The question is which of 13 crystals that contain zinc has a formation energy of -0.608 eV/atom, within 0.080 eV/atom. We calculate the formation energy with PBEsol+D3(BJ) in SIESTA 5.4.2, one candidate at a time. Earlier calculations give us the mean nearest-neighbour distance for each candidate. They are collected here:

```
candidate   structure  mean nearest-neighbour distance (Å)
MgZn2O3         P-3m1                               2.1024
ZnSnO3            R32                               2.0317
ZnAlAsSe          R3m                               2.4216
ZnSnO2         P2_1/m                               2.0420
Zn2SeS           P3m1                               2.3580
Zn3Hg3Te5S       P3m1                               2.6216
Mg3Zn3Te5S       P3m1                               2.5977
Zn2Al3InO8         Cm                               1.9065
Zn3Pb3Te5S       P3m1                               2.7302
Mg2ZnCdO4        P3m1                               1.9892
MgZnO2           P3m1                               1.9645
Zn4TeSeS2       P-42m                               2.3918
Cu2ZnSnSe4        I-4                               2.4179
```

Earlier results for crystals that contain zinc show that those with a larger mean nearest-neighbour distance mostly have a higher formation energy. That gives us a way to choose the next candidate. So we try Zn3Pb3Te5S first, and the formation energy is -0.122 eV/atom. We're over the target, so the next candidate should have a smaller mean nearest-neighbour distance. Zn3Hg3Te5S has 2.6216 Å, and it comes out at -0.126 eV/atom. Since that's too high, we look for a smaller mean nearest-neighbour distance. For ZnAlAsSe the mean nearest-neighbour distance is 2.4216 Å, and the result is -0.448 eV/atom. A linear estimate from the last two results points to a mean nearest-neighbour distance of roughly 2.3222 Å. So we take Zn2SeS, whose mean nearest-neighbour distance is 2.3580 Å, and get -0.672 eV/atom. So this crystal is the match, and the search ends after four runs.